## Adjusting the share of Si replaced by Ge to set the lattice parameter c of SiO2 (rutile)

The question here is at which share of Si replaced by Ge the lattice parameter c of SiO2 (rutile) reaches 2.7458 Å, within 0.0100 Å. We answer it with MACE-MPA-0 calculations in MACE. The choice is limited to 0, 25, 50, 75 and 100 %. Runs at other settings are not possible.

The first run, at 75 %, gives 2.8542 Å. Since the result is too high and the direction is not yet known, a second run follows at 100 %, giving 2.9086 Å. Following a straight line through the last two runs leads to roughly 25 %. The closest available setting, 25 %, yields 2.7514 Å. Since this is within the tolerance, we stop here.